### Strain along [010] under uniaxial stress as a control on the minimum direct gap of SiGe5N8 (Pm)

This section traces a search for the strain along [010] under uniaxial stress at which the minimum direct gap of SiGe5N8 (Pm) equals 2.255 eV, within 0.004 eV, based on PBE calculations performed in VASP 6.6.1. No settings other than 0, +0.75, +1.5 and +2.25 % were considered in the runs.

The search opens with a run at 0 %, which gives 2.268 eV. Starting from an end setting, the search obtained a value above the target, so only settings on the opposite side remain under consideration. Of these, +0.75 % is taken next and gives 2.246 eV. It is not possible to reach 2.255 eV within the tolerance with the available settings. The two neighbouring settings 0 % and +0.75 % give results on either side of it, the closer being +0.75 % at 2.246 eV. Taking a straight line between them, the target would correspond to about +0.44 %.